Which pressure gives Mn3Fe5 (Cmm2) the wanted lattice parameter a

This search looks for the pressure that gives Mn3Fe5 (Cmm2) a lattice parameter a of 2.7879 Å, within 0.0040 Å. Each run is a calculation with PET-OMat-S in UPET. The calculations could be run only at 0, 3, 6, 9 and 12 GPa.

We start at 0 GPa. The result is 2.8197 Å. A known effect guides the next step: pressure usually shortens the lattice parameters. The value so far is too high. So the search moves to 3 GPa. That run gives 2.8028 Å.

A straight line through the last two runs reaches the target at about 5.6 GPa. The nearest available setting is 6 GPa, which gives 2.7855 Å. This result is close enough to the target of 2.7879 Å. The search is over after three runs.